The task: find the biaxial strain in the (0001) plane at which the mean nearest-neighbour distance of Ti3Ir3Si2Ge (P-6) comes to 2.460 Å, within 0.003 Å. The runs use PBEsol in VASP. Only a limited set of settings is available. It consists of -2, -1, 0, +1 and +2 %.

First try: 0 %. This gives 2.486 Å. Here the result is too high. It is known that stretching a crystal usually moves its atoms apart. Following this, we try -2 %. It yields 2.459 Å. The result matches 2.460 Å within the tolerance. We stop here.